The aim is a crystal with a minimum direct gap of 1.4 eV, within 0.1 eV, chosen from 13 crystals that contain indium. Candidates are calculated one by one with PBE in FLEUR MaX-R8.1. The crystal structures had been relaxed beforehand with a different method, PBEsol.

The following table gives the mean atomic mass of the candidates, which is known beforehand.

| candidate | mean atomic mass (u) |
|---|---|
| In3AsP2 (P3m1) | 80.22 |
| InB3N4 (P-43m) | 25.41 |
| ScAl2InN4 (R3m) | 33.72 |
| Sc3InN4 (Pm-3m) | 38.21 |
| GaInP2 (P-4m2) | 61.62 |
| CsInBrCl (P4mm) | 90.77 |
| BaIn2P2 (P6_3/mmc) | 85.78 |
| AlIn2P3 (I-4m2) | 58.26 |
| ScInAg2O4 (P-3m1) | 54.94 |
| Y2InN3 (Immm) | 55.78 |
| NaInCl4 (R-3m) | 46.60 |
| Al2GaInO6 (R3) | 33.45 |
| InAlN2 (P-6m2) | 42.45 |

Earlier results for crystals that contain indium show that those with a higher mean atomic mass mostly have a smaller minimum direct gap. I use this to guide my choice.

To begin, I calculate NaInCl4 and obtain a minimum direct gap of 2.4 eV. Since the value lies above the target, I choose a crystal with a higher mean atomic mass. This is GaInP2 (61.62 u), which gives 1.0 eV. A straight line through the last two results puts the target at a mean atomic mass of about 57.33 u. Of the crystals left, AlIn2P3 comes nearest, at 58.26 u, and it gives 1.4 eV. This is near enough to 1.4 eV, and I take this crystal as the one sought.